# Finding the biaxial strain in the (001) plane that gives W3MoTe6Se2 (Pm) the desired density

Calculations with r2SCAN+D3(BJ) in VASP 6.6.1 were used to determine at which biaxial strain in the (001) plane the density of W3MoTe6Se2 (Pm) comes to 8.985 g/cm³, within 0.020 g/cm³. Runs are available at -4.5, -3, -1.5 and 0 % and at no other settings, which means the setting in question can only be one of these.

Starting at 0 %, the calculation gives 8.857 g/cm³. It is known that stretching a crystal usually lowers its density. With the current value too low, this pointed the search toward -1.5 %, and the run there gave 8.997 g/cm³. This satisfies the tolerance, and the search is complete.